At which share of Lu replaced by Sc does the lattice parameter a of LuIr (CsCl type) come to 3.3536 Å, within 0.0010 Å? Calculations with PET-OMat-S, run in UPET 0.3.1, are used to settle this. No runs can be made between the listed settings, which are 0, 6.25, 12.5 and 25 %.

At 25 %, the starting point, the result is 3.3255 Å. With the starting setting at the edge of what is available and its result below the target, the search can only proceed in one direction. It moves to 12.5 %, where the calculation returns 3.3394 Å. The value approached the target but did not reach it, so the next run is made further along, at 6.25 %, giving 3.3466 Å. A straight line through the last two runs reaches the target at about 0.2 %. The nearest available setting is 0 %, which gives 3.3536 Å. With this, the target of 3.3536 Å is met within the tolerance, and no further runs are needed.